Searching crystals that contain gallium for a wanted Young's modulus

Using PET-OMat-S in UPET 0.3.1, we calculate the Young's modulus of 9 crystals that contain gallium one by one until we find a Young's modulus of 100.6 GPa within 4.0 GPa.

The table below lists the mean nearest-neighbour distance for each candidate, taken from earlier calculations.

```
candidate   structure  mean nearest-neighbour distance (Å)
GaB3SbN3          R3m                               1.6047
AlGaS3            R3c                               2.4043
Ga2B2SbP3        Fmm2                               2.1509
TiAl2GaAs4      P-4m2                               2.4906
Al3GaH12         R-3m                               1.7314
GaIn7Sb7As         Cm                               2.7812
AlGaInN3       P6_3mc                               1.9614
Cs3RbGa4S8         C2                               2.6507
Ga4FeAgSe8         C2                               2.4335
```

Previous results for crystals that contain gallium indicate that the Young's modulus is mostly lower when the mean nearest-neighbour distance is larger. That helps us choose among the candidates.

1. The first candidate is TiAl2GaAs4, and its Young's modulus comes out as 59.9 GPa.
2. With the value too low, the next choice is Ga2B2SbP3, which has a smaller mean nearest-neighbour distance of 2.1509 Å and gives 143.5 GPa.
3. From the last two results, a linear estimate gives a mean nearest-neighbour distance of about 2.3252 Å. Among the crystals not yet calculated, AlGaS3 is closest with 2.4043 Å. Its result is 99.2 GPa.

So this is the crystal we were looking for.